Picking one of the crystals of space group Cm by its band gap

The target was a band gap of 2.11 eV, within 0.09 eV, and the candidates were 15 crystals of space group Cm. I calculated them one at a time with PBE in CP2K 2026.2.

I started from the mean nearest-neighbour distance values that earlier calculations had produced for the candidates:

| candidate | mean nearest-neighbour distance (Å) |
|---|---|
| ScAlGa4N6 | 1.961 |
| Mg2Zn3CdO6 | 2.023 |
| Cd4Se3S | 2.637 |
| MgCd2Te2Se | 2.723 |
| GaAl3N4 | 1.908 |
| SnPb2SeS2 | 2.907 |
| Ge4SN4O | 1.871 |
| MgGe2SnSb4 | 2.914 |
| TaNb2P3 | 2.539 |
| Ca2Ir2SO5 | 2.137 |
| AlGaIn4N6 | 2.042 |
| TaBiSe4 | 2.639 |
| HfCd2SiO6 | 1.965 |
| Co4SiGe3 | 2.366 |
| Ga5BP3N3 | 1.991 |

Earlier results for crystals of space group Cm showed that those with a larger mean nearest-neighbour distance mostly had a smaller band gap, so I used that to guide the choice. First I calculated TaNb2P3. Its band gap was 0.00 eV. The result fell short, so the next pick was Ge4SN4O, which has a smaller mean nearest-neighbour distance (1.871 Å). That gave 2.11 eV. That was within the tolerance of the target, so this crystal was the one I was looking for.